Let us ask at what biaxial strain in the (001) plane the strain normal to the plane of SiSn (C2/c) equals -0.447 %, allowing a tolerance of 0.090 %. The answer comes from calculations with PBE, made in VASP. Calculations are available only at the following settings: -1, -0.5, +0.5 and +1 %.

The search starts at +1 %, where the calculation gives -0.864 %. It helps here to recall that a crystal that is stretched in a plane usually gets thinner across it. The value obtained so far is too low, so the next run uses -0.5 %, on the side this indicates, and yields 0.427 %. By a linear estimate from the two latest runs the target lies at about +0.52 %, so the next run is made at +0.5 %, the nearest setting available. It gives -0.432 %. The result meets the target of -0.447 % within the tolerance, which ends the search after three runs.